Using PET-MAD-S 1.6 in UPET, the shear modulus is calculated for candidates from a set of 8 crystals of space group P6_3/mmc that contain molybdenum, one after another, until one reaches 27.25 GPa within 5.00 GPa. Values of the volume per atom for the candidates are known from earlier calculations and are collected below.

| candidate | volume per atom (Å³) |
|---|---|
| NbMo2N3 | 10.281 |
| TaMo2N3 | 10.277 |
| MoB2 | 9.143 |
| GaMo2 | 15.187 |
| WMo2N3 | 9.989 |
| TiAlMo2C2 | 12.209 |
| ZrMo2N3 | 10.608 |
| Ga2Mo | 16.477 |

Among crystals of space group P6_3/mmc that contain molybdenum, a larger volume per atom has mostly gone with a lower shear modulus in earlier results, and the search makes use of this.

1. Starting with ZrMo2N3, the search obtains a shear modulus of 140.63 GPa.
2. The value exceeds the target. The next choice is GaMo2, which has a larger volume per atom of 15.187 Å³, and the calculation gives 29.98 GPa.

This is close enough to the target of 27.25 GPa, and the search among the crystals ends here.